Finding the biaxial strain in the (001) plane that gives NdPd2Si2 (I4/mmm) a chosen mean nearest-neighbour distance

At which biaxial strain in the (001) plane does NdPd2Si2 (I4/mmm) have a mean nearest-neighbour distance of 2.5962 Å, within 0.0004 Å? Calculations with SevenNet-0 in SevenNet 0.13.0 provide the answer. It is worth keeping in mind that the runs are limited to a fixed set of settings, namely 0, +0.8, +1.6 and +2.4 %.

A first calculation at 0 % yields 2.5924 Å. As stretching a crystal usually moves its atoms apart, and the present value is too low, the search moves towards +0.8 %. With this setting we obtain 2.5960 Å. This agrees with the target within the tolerance, which concludes the search.